Finding the biaxial strain in the (001) plane that gives YScAl2N4 (P2/m) a chosen volume per atom

We want to find the biaxial strain in the (001) plane at which YScAl2N4 (P2/m) has a volume per atom of 10.618 Å³, within 0.010 Å³. To find it, we use calculations with optB88-vdW, carried out in CP2K 2026.2. Calculations are available only at the following settings: -1.5, -1, -0.5 and 0 %.

We start at 0 % and obtain 10.789 Å³. The value so far is too high. Since stretching a crystal usually gives it more volume, the next setting should lie on the side this indicates, so we try -0.5 %. It gives 10.702 Å³. From a straight line through the two most recent results, the target lies at about -0.98 %. So the next run is at -1 %, the nearest available setting. It gives 10.614 Å³. This is within the tolerance of the target, so the search ends here.

The following table gathers every run from this section, in the order in which it was performed.

| strain (%) | volume per atom (Å³) |
|---|---|
| 0 | 10.789 |
| -0.5 | 10.702 |
| -1 | 10.614 |